The aim was to find, among 13 crystals that contain antimony, one whose density is 4.65 g/cm³ to within 0.10 g/cm³, calculating candidates one after another with MACE-MPA-0+D3(BJ) in MACE. The mean atomic mass, already known for every candidate, is listed below.

| candidate | structure | mean atomic mass (u) |
|---|---|---|
| LuSbO3 | R-3 | 68.9 |
| Ga5Sb2As3 | R3m | 81.7 |
| BiSbTeSe2 | C2/m | 123.3 |
| GaIn2Sb2As | Cm | 103.0 |
| Bi4Sb2Te9 | C2/m | 148.5 |
| Li2BiSbO6 | Amm2 | 44.1 |
| Al2GaSbAs2 | Imm2 | 65.9 |
| Al2InSbAs2 | Imm2 | 73.4 |
| Al2In2Sb3As | Pmm2 | 90.5 |
| Al4Ga2Sb3AsP2 | P1 | 62.5 |
| InCdSbS | R3m | 95.3 |
| In5Sb2As2P | Imm2 | 99.8 |
| Ga4SbAsP2 | P-42m | 67.2 |

The choice is guided by earlier results for crystals that contain antimony, in which a higher mean atomic mass mostly came with a higher density.

The first candidate is Al2GaSbAs2, whose density comes out as 4.47 g/cm³.

The value is below the target, and the next candidate therefore has a higher mean atomic mass. For Al2InSbAs2, with 73.4 u, the result is 4.66 g/cm³.

This lies within the tolerance around the target of 4.65 g/cm³, so this crystal is the one sought, found after two runs.